The target is a mean nearest-neighbour distance of 3.1337 Å for CdSn2Pb3Te6 (Amm2), with a tolerance of 0.0020 Å. The setting varied is biaxial strain in the (100) plane, and each point is calculated with PBE in CP2K 2026.2. Only -3, -2, -1 and 0 % can be used as settings for the runs.

At 0 %, the first calculation yields 3.1390 Å. The search moves to -2 %, because the value is too high and stretching a crystal usually moves its atoms apart. The result there is 3.1076 Å.

The target lies between the results at -2 % and 0 %, so the next run is at -1 %, between them. It gives 3.1304 Å. Between the neighbouring settings -1 % and 0 %, the result crosses 3.1337 Å, but neither setting lands within the tolerance. The nearest result is 3.1304 Å, at -1 %. Interpolating linearly between the two gives about -0.6 % for the target.